We are looking for a crystal among 10 crystals that contain tantalum with a mean nearest-neighbour distance of 2.8157 Å, give or take 0.0200 Å. Each candidate is calculated in turn with mBEEF in VASP. Known mean atomic mass of the candidates:

| candidate | mean atomic mass (u) |
|---|---|
| TaAu3 (P4/mmm) | 193.0 |
| Ta2P3 (P-6m2) | 91.0 |
| TaNb (Cmmm) | 136.9 |
| TaS (NiAs type) | 106.5 |
| Sr2TaFeO6 (P4/mmm) | 50.8 |
| TaPt (P4/nmm) | 188.0 |
| Zr2TaSi2 (P4/mbm) | 83.9 |
| TaNb4C2N3 (P-6m2) | 61.9 |
| Ta2Al3Co (R-3m) | 83.6 |
| TaSn (zinc blende) | 149.8 |

In earlier results for crystals that contain tantalum, the crystals with a larger mean nearest-neighbour distance were mostly the ones with a higher mean atomic mass, so we use the mean atomic mass to guide the search. The first candidate, Ta2Al3Co, gives 2.5551 Å. To bring the value up, we choose a crystal with a higher mean atomic mass, namely TaNb (136.9 u). The result is 2.8277 Å. The result falls inside the tolerance, so this crystal is the one we were after.